## A search of crystals that contain iron by maximum atomic spin moment

There are 13 crystals that contain iron to choose from. The target is a maximum atomic spin moment of 2.67 μB, with a tolerance of 0.04 μB. The candidates are calculated one after another with OFR2 in VASP 6.6.1. Before these calculations, all structures were relaxed with r2SCAN. The next table shows one value per candidate. It is the density of states near the Fermi level, taken from earlier calculations.

```
candidate      structure  DOS within 0.2 eV of the Fermi level (states/eV per atom)
Fe7Ru              Fm-3m                                                      1.369
Fe7Cu              Fm-3m                                                      0.924
Ba2Fe2H2Se2O      I4/mmm                                                      0.337
FeNi3         Cu3Au type                                                      0.706
SrYFe2O5          P4/mmm                                                      0.420
Fe7Ni              Fm-3m                                                      1.113
Ba2Fe2Se2OF2      I4/mmm                                                      0.334
CaYFe2O5          P4/mmm                                                      0.391
FeCo4Ni4          I4/mmm                                                      1.013
BaYFe2O5          P4/mmm                                                      0.429
Fe7Co              Fm-3m                                                      1.118
Al3Fe4            I4/mmm                                                      0.447
TaFePb2O6         P4/mmm                                                      0.250
```

Among crystals that contain iron, a higher density of states near the Fermi level mostly goes with a smaller maximum atomic spin moment. This is known from earlier results. It helps us choose the next candidate.

For the first run, I chose TaFePb2O6. Its calculated maximum atomic spin moment is 3.61 μB.

Since the value is too high, the search moves to a higher density of states near the Fermi level. The next candidate is Fe7Ni, with 1.113 states/eV per atom. It gives 2.66 μB.

The target of 2.67 μB is met within the tolerance. The search over crystals took two runs.